Which of 15 films with (010) faces has a net spin moment per atom of 0.43 μB, within 0.09 μB? The net spin moment per atom is calculated with PBE in SIESTA, one candidate at a time.

From earlier calculations, the candidates have the following densities of states near the Fermi level:

```
candidate        crystal structure                     film  DOS within 0.2 eV of the Fermi level (states/eV per atom)
CoNi2Pd(010)                  C2/m                    7.8 Å                                                       1.39
Fe5Ni(010)                    Cmmm                   12.1 Å                                                       0.95
Fe2NiPt(010)                  C2/m                    8.0 Å                                                       0.95
CoNi2Ge3(010)                    –  10 Å, Co at the surface                                                       0.58
Co3NiCu(010)                  Imm2                    7.1 Å                                                       1.15
TiTaO4(010)                   Cmmm                   10.2 Å                                                       0.42
FeCo(010)                     Amm2                    4.0 Å                                                       0.84
FeNi(010)                     Cmmm                   21.5 Å                                                       0.80
FeNiB2(010)                   Amm2                    5.8 Å                                                       0.63
FeCoB2(010)                   Amm2                    8.6 Å                                                       0.82
TaVO4(010)                    Cmmm                   10.1 Å                                                       0.56
TiAl2CoPt2(010)               Amm2                    5.8 Å                                                       0.76
FeCoB(010)                    Ima2                    5.0 Å                                                       0.84
Zr2VCoH6(010)                 Amm2                    3.6 Å                                                       0.46
MnIrSi(010)                   Pnma                    7.7 Å                                                       0.58
```

The choice of candidate rests on a trend from earlier results for films with (010) faces. Those with a higher density of states near the Fermi level mostly show a larger net spin moment per atom. For the first candidate, TaVO4(010), the result is 0.33 μB. This is too low, so the next candidate has a higher density of states near the Fermi level: CoNi2Ge3(010), at 0.58 states/eV per atom. It gives 0.12 μB. Against the rule of thumb, CoNi2Ge3(010) moved the value away from the target. The density of states near the Fermi level alone does not decide the outcome. A higher density of states near the Fermi level should bring the value up, so FeNiB2(010) is chosen, with 0.63 states/eV per atom. Its result is 0.39 μB. Its value matches the target of 0.43 μB within the tolerance, so this is the crystal we were looking for.